We wish to determine the pressure that brings the lattice parameter a of LaAsO4 (I4_1/amd) to 7.03 Å, to within 0.01 Å. The calculations are made in the unnamed plane-wave code with LDA. It should be kept in mind that runs are possible at 0, 4, 8, 12 and 16 GPa and at no other settings.

At 0 GPa, the calculated value is 7.30 Å. The current value is too high. From physics we expect the following: pressure usually shortens the lattice parameters. Following this, we continue with 8 GPa and obtain 7.14 Å. A linear estimate from the last two runs places the target near 13.5 GPa. The closest setting we can use is 12 GPa, and there the result is 7.08 Å. The last two runs define a straight line, which crosses the target at approximately 15.3 GPa. At the nearest available setting, 16 GPa, we obtain 7.03 Å. This lies within the tolerance, and we stop the search at this point.